# Search over biaxial strain in the (0001) plane for a target mean nearest-neighbour distance of MnCdO2 (R-3m)

Target: a mean nearest-neighbour distance of 2.2972 Å (within 0.0020 Å) for MnCdO2 (R-3m). The biaxial strain in the (0001) plane is varied and each setting is calculated with PBE in VASP 6.6.1. The answer is limited to the computed settings, which are -2.4, -1.2, 0, +1.2 and +2.4 %.

At 0 %, the starting point, the result is 2.2735 Å. So far the value is too low. It is known that stretching a crystal usually moves its atoms apart. Accordingly +2.4 % is tried next and yields 2.2961 Å. The result meets the target of 2.2972 Å within the tolerance. The search is complete.